**Young's modulus of GaSb (zinc blende) as a function of share of Sb replaced by P**

Question: at which share of Sb replaced by P does the Young's modulus of GaSb (zinc blende) reach 112.8 GPa, within 2.0 GPa? The answer is obtained from PET-OMAD-S calculations in UPET. Calculations are available only at 0, 25, 50, 75 and 100 %.

The first run, at 0 %, gives 66.2 GPa. Run 1 was placed at a boundary setting and returned a value below the target. All remaining candidates lie on one side of it. The next run, at 50 %, returned 86.2 GPa. The last step went in the right direction but not far enough. The next run, at 75 %, gives 102.1 GPa. A straight line through the last two runs reaches the target at about 92 %. The nearest available setting is 100 %, which gives 113.3 GPa. The deviation from the target 112.8 GPa is within the tolerance, so the search stops here.